**The ionisation energy of films that contain zinc and the choice of a candidate**

Which of 12 films that contain zinc has an ionisation energy of 5.208 eV, within 0.080 eV? The ionisation energy is calculated with LDA in Quantum ESPRESSO, one candidate at a time. Earlier calculations give the band gap of each candidate, listed below.

```
candidate         crystal structure    film  band gap (eV)
HgZnTe2(11-20)                  R3m   4.4 Å            1.6
ZnCd2Hg3Te6(010)                 Cm  20.2 Å            0.5
MgZn2S3(010)                     Cc   5.7 Å            2.5
ZnS(10-10)                   P6_3mc   7.5 Å            0.9
Zn2CdSe3(11-20)                P3m1   6.1 Å            1.7
Mg3ZnS4(110)                 P4/mmm   7.6 Å            1.2
Mg2ZnO3(100)                 P2_1/m   5.1 Å            1.0
Zn3Hg2Te4Se(010)               Imm2   4.3 Å            1.1
MgZnF4(100)                    Cmmm   9.7 Å            4.3
InGaZnO4(11-20)                 R3m   6.6 Å            1.7
TiZnMoO6(010)                    Cm   7.3 Å            2.6
ZnCdSe2(11-20)                  R3m   6.1 Å            1.6
```

Earlier results for films that contain zinc show that those with a larger band gap mostly have a higher ionisation energy. This guides the choice of candidates. Starting with Zn2CdSe3(11-20), the result is 5.811 eV. The result exceeds the target, so the search turns to a smaller band gap. With Mg3ZnS4(110), whose band gap is 1.2 eV, the value is 5.359 eV. The last two results, joined by a straight line, point to a band gap near 1.0 eV. The closest remaining candidate, Mg2ZnO3(100) (1.0 eV), gives 6.731 eV. With Mg2ZnO3(100), the value moved the wrong way, despite the guide. The band gap does not account for everything, and further candidates are calculated. Since the result is too high, ZnCd2Hg3Te6(010) is chosen next for its smaller band gap of 0.5 eV. The result is 5.085 eV. From a straight line through the last two points, a band gap of about 0.5 eV is expected to meet the target. ZnS(10-10) comes closest at 0.9 eV and gives 5.254 eV. This lies within the tolerance of the target, and the crystal is the one looked for. The search ends after five runs.